### Matching a target mean nearest-neighbour distance within crystals that contain mercury

Which of 12 crystals that contain mercury has a mean nearest-neighbour distance of 2.539 Å, within 0.009 Å? I calculate the mean nearest-neighbour distance with Stillinger-Weber in LAMMPS 22 Jul 2025, one candidate at a time.

For every candidate, the mean atomic mass is known in advance and given below.

```
candidate       structure  mean atomic mass (u)
Cd10Hg2Te10SeS         P1                   121
Hg8Te6SeS            Pmm2                   155
Zn2Hg4Te3SeS2          Pm                   122
ZnCd2HgSe2S2         Aem2                    89
Cd3HgS4             P-4m2                    83
ZnCdHgSe3          C222_1                   103
Cd5HgS6                Cm                    80
Hg5Te2S3              R3m                   135
CdHg4Se5             Imm2                   131
Zn3HgTe2SeS            Cm                    95
Hg6TeSe3S2           P3m1                   136
CdHg3Te3Se             Cm                   147
```

Earlier results for crystals that contain mercury show that those with a higher mean atomic mass mostly have a larger mean nearest-neighbour distance. I use this to choose the next candidate.

First I calculate Cd3HgS4 and get 2.528 Å. Too low, so I move to a higher mean atomic mass and pick ZnCd2HgSe2S2 (89 u). The result is 2.483 Å. The result for ZnCd2HgSe2S2 moved away from the target, against the rule of thumb, so the mean atomic mass is not all that counts. I continue the search. To bring the result up, the search picks a crystal with a higher mean atomic mass: Zn3HgTe2SeS (95 u). It gives 2.489 Å. Drawing a straight line through the last two points, I expect the target near a mean atomic mass of 145 u. I take CdHg3Te3Se, at 147 u the nearest one left, and get 2.717 Å. The straight line through the last two results crosses the target at a mean atomic mass near 106 u. The nearest candidate still open is ZnCdHgSe3, with 103 u, and its result is 2.548 Å. That matches the target of 2.539 Å within the tolerance, and I stop after five runs.